Here the question is which of 12 sheets that contain chlorine has an electron affinity of 3.981 eV, within 0.100 eV. To answer it, I calculate the electron affinity with LDA in SIESTA, one crystal at a time. The following table lists the band gap for every candidate, as known from earlier calculations.

```
candidate                     form  band gap (eV)
NiRuCl6               single layer           0.42
LiClO4                single layer           6.08
Zn3SiPb2Cl18          single layer           1.30
LiBiCl4                   2 layers           2.67
AgBiCl2O              single layer           0.52
PbCl2                 single layer           2.90
ZnPbCl6               single layer           1.51
HgCl2                 single layer           2.88
CdCl2         parallel, Cl over Cl           3.97
CuCl                  single layer           1.76
Zn3Si2PbCl18          single layer           1.25
Zn3CdCl8              single layer           4.61
```

Earlier results for sheets that contain chlorine show that those with a larger band gap mostly have a smaller electron affinity. I use this to guide my choice.

For LiBiCl4, the first crystal I calculate, the result is 4.864 eV.

To bring the value down, I go to a crystal with a larger band gap: CdCl2 (3.97 eV). It gives 3.938 eV.

This crystal meets the requirement, so no further candidates need to be checked.